I want to find, among 11 crystals of space group P4/mmm, one with a density of 8.780 g/cm³, within 0.500 g/cm³. I compute the candidates one after another with PET-OMat-S in UPET 0.3.1. The candidates and their known mean atomic masses:

| candidate | mean atomic mass (u) |
|---|---|
| CaCoO2 | 32.75 |
| NbZn2Fe | 69.88 |
| Sr2NbFeO6 | 42.00 |
| PtRh | 149.00 |
| ZrHfPb2O6 | 78.01 |
| MgHgTeSe | 107.87 |
| Pt3Ir | 194.37 |
| MnCo6Pt | 75.45 |
| Mn2CdNi | 70.24 |
| ZrTi2NbN4 | 41.99 |
| Ca2TiRuO6 | 32.51 |

I guide the choice by a trend seen in earlier results for crystals of space group P4/mmm: those with a higher mean atomic mass mostly have a higher density.

1. For the first candidate, Mn2CdNi, the result is 7.849 g/cm³.
2. The value is below the target. I move to ZrHfPb2O6, whose mean atomic mass is higher (78.01 u), and obtain 8.935 g/cm³.

This is the crystal sought. The search is complete.